Determination of the biaxial strain in the (0001) plane that gave Al4Se3S (P3m1) the wanted band gap

The task was to find the biaxial strain in the (0001) plane at which the band gap of Al4Se3S (P3m1) reached 1.90 eV, within 0.01 eV. This was determined with LAK calculations in VASP 6.6.1. All calculations used structures previously relaxed at the PBE+D3(BJ) level. The available runs covered -0.8, 0, +0.8 and +1.6 %, and nothing in between or beyond.

At 0 %, the initial run yielded 1.85 eV. The first value was below the target. A probe at +0.8 % was made next and yielded 1.80 eV. A straight line through the last two runs reached the target at about -0.80 %. The nearest available setting was -0.8 %, which gave 1.90 eV. The tolerance was met, and the search ended here.

All runs from the steps above were collected in the table below, earliest first.

\begin{tabular}{lr}
\hline
strain (\%) & band gap (eV) \\
\hline
0 & 1.85 \\
0.8 & 1.80 \\
-0.8 & 1.90 \\
\hline
\end{tabular}